Which biaxial strain in its plane brings the film height of Sb2TeSeS (single layer) to 6.84 Å, within 0.02 Å? Calculations with r2SCAN+D3(BJ), done in GPAW 26.7.0, settle this. Only the settings 0, +1.5, +3 and +4.5 % can be computed.

Start at +1.5 %. The run gives 6.75 Å.

This is too low. The direction is not yet known, so a second run is made at 0 %. It gives 6.85 Å.

This is close enough. The search stops.